Using vdW-DF3-opt2 in Quantum ESPRESSO, we look for the pressure that brings the lattice parameter b of H4CN2O (P2_12_12) to 7.14 Å, within 0.01 Å. The runs are restricted to 0, 0.5, 1 and 2 GPa. No other settings can be used.

The first run, at 0 GPa, gives 6.95 Å. The first run used the setting at one end of the range, and its value came out too low. That leaves only the settings on one side, so 1 GPa is tried next. It gives 7.19 Å.

With the target bracketed by the runs at 0 GPa and 1 GPa, a run at 0.5 GPa in between follows. It gives 7.14 Å. That is close enough to the target of 7.14 Å, and the search stops after three runs.